The question was at which biaxial strain in the (0001) plane the minimum direct gap of In2SeS (P-3m1) comes to 0.6 eV, within 0.1 eV. I answered it by calculations with PBE+D3(BJ) in GPAW. The calculations can only be carried out at -4.5, -3, -1.5 and 0 %, so the answer is limited to these settings.

At -3 %, the first calculation gave 1.1 eV. The result is too high, but a single run cannot indicate the direction. A second run at 0 % gave 0.6 eV. As this is within the tolerance, no further runs were needed. The search took two runs in total.